# Screening films that contain scandium for a target ionisation energy

To find a crystal among 12 films that contain scandium with an ionisation energy of 7.8 eV, within 0.1 eV, the candidates were calculated one by one with revPBE, using SIESTA. Relaxation of the crystal structures had been carried out beforehand with PBEsol.

Before the search, the band gap of every candidate was available from earlier work, and these values were tabulated as follows.

| candidate | crystal structure | film | band gap (eV) |
|---|---|---|---|
| ScZnAlO4(11-20) | R3m | 8.0 Å | 3.4 |
| Sc2InN3(001) | – | 10 Å, Sc at the surface | 0.8 |
| Sc3AlIn2N6(100) | C2/m | 14.3 Å | 0.5 |
| YScInN3(001) | – | 10 Å, Y at the surface | 0.7 |
| ScAlInN3(11-20) | P3m1 | 7.8 Å | 0.4 |
| BaScIO2(100) | Cmcm | 6.0 Å | 2.6 |
| ScAlN2(11-20) | P3m1 | 8.3 Å | 2.3 |
| Sc2O3(0001) | R-3c | 9.4 Å | 4.2 |
| YSc2AlN4(010) | Cm | 7.9 Å | 0.5 |
| Sc4InN5(110) | C2/m | 12.1 Å | 1.0 |
| ScInN2(110) | P4/mmm | 9.1 Å | 0.2 |
| ScN(110) | rock salt | 9.5 Å | 0.4 |

The choice was guided by earlier results for films that contain scandium, in which a larger band gap mostly went with a higher ionisation energy.

The search began with YScInN3(001), which gave 2.3 eV.

The value fell short of the target, and Sc2O3(0001), whose band gap of 4.2 eV was larger, was calculated next. It gave 7.9 eV.

With this result the crystal being looked for had been found, after two runs.